The question is at which biaxial strain in the (100) plane the volume per atom of SrCrO2 (P4/mmm) reaches 13.91 Å³, within 0.03 Å³. I approached it with HSE06 calculations in VASP. It should be said that the calculations are restricted to -1, 0, +1 and +2 %.

At 0 %, the calculation gives 13.68 Å³. Because stretching a crystal usually gives it more volume, and the current value is too low, the appropriate next step is +1 %. The run there gives 13.90 Å³. With the result inside the tolerance, the search stops at this point.